### A crystal with the target formation energy among crystals of space group R32

Which of 9 crystals of space group R32 has a formation energy of −2.898 eV/atom, within 0.100 eV/atom? To answer this, I calculated the formation energy of one candidate after another with LDA in SIESTA 5.4.2.

For reference, the candidates and their mean nearest-neighbour distance, known from earlier calculations, are:

| candidate | mean nearest-neighbour distance (Å) |
|---|---|
| ScAlO3 | 1.94 |
| VW2N3 | 2.12 |
| ScInO3 | 2.08 |
| Sc2PbB2O7 | 1.59 |
| CdSnO3 | 2.11 |
| AlInO3 | 1.96 |
| Au5Sn | 2.88 |
| Mo3P2C | 2.32 |
| YAlO3 | 1.99 |

I picked the next candidate using a trend seen in earlier results for crystals of space group R32, where those with a larger mean nearest-neighbour distance mostly also have a higher formation energy.

1. The first candidate is YAlO3, whose formation energy comes out as −3.657 eV/atom.
2. Since the result falls short of the target, the next candidate has a larger mean nearest-neighbour distance. I took VW2N3 (2.12 Å) and obtained −1.189 eV/atom.
3. A straight line through the last two results puts the target at a mean nearest-neighbour distance of about 2.03 Å. Of the remaining candidates, ScInO3 comes nearest (2.08 Å), and it gives −2.950 eV/atom.

That is within the tolerance of the target, and I stopped the search at this crystal.